We searched 12 crystals that contain platinum for one with a mean nearest-neighbour distance of 2.54 Å (within 0.01 Å). Candidates were calculated one after another with PBE in CP2K. For each candidate, the mean atomic mass was known beforehand:

```
candidate      structure  mean atomic mass (u)
TiPtRuSi2          I-4m2                    80
Pd3PtRu2Si3         Amm2                    89
CoPtSiGe            P4mm                    89
Pt8SiGe3          P4/mmm                   151
NiPtRu2Si3Ge          Pm                    77
PtPbBr6             R-3m                   110
PtSn3P2               P1                   102
Al6Co2Pt            Immm                    53
Al2GaPt2            P3m1                   103
NiPt              P4/mmm                   127
TiPt3         Cu3Au type                   158
TiPtSi2           P4/mmm                    75
```

The choice followed earlier results for crystals that contain platinum, in which a higher mean atomic mass was mostly accompanied by a larger mean nearest-neighbour distance.

The search began with Pd3PtRu2Si3. Its mean nearest-neighbour distance was 2.43 Å. The value was below the target. We moved to a higher mean atomic mass and took NiPt (127 u), which gave 2.60 Å. Following a straight line through the last two points, we aimed for a mean atomic mass of about 114 u. The nearest remaining crystal, PtPbBr6 at 110 u, gave 2.59 Å. This was too high, so a crystal with a lower mean atomic mass came next: PtSn3P2, whose mean atomic mass is 102 u. It gave 2.54 Å. So this was the crystal in question, found after four runs.